### Finding the strain along [110] under uniaxial stress at which Ir (fcc) reaches a given Drude plasma energy

At which strain along [110] under uniaxial stress does the Drude plasma energy of Ir (fcc) come to 10.66 eV, to within 0.01 eV? We answer this question with vdW-DF-cx calculations in VASP 6.6.1. The search is restricted to the settings at which runs can be performed, namely -0.8, 0, +0.8 and +1.6 %.

Starting at 0 %, we obtain 10.58 eV.

This value is too low. One run alone cannot show which way to go, so we next calculate at +0.8 %, with the result 10.57 eV.

The value has moved the wrong way, so the next setting, -0.8 %, lies on the other side. It gives 10.66 eV.

This lies within the tolerance of the target, and the search ends here after three runs.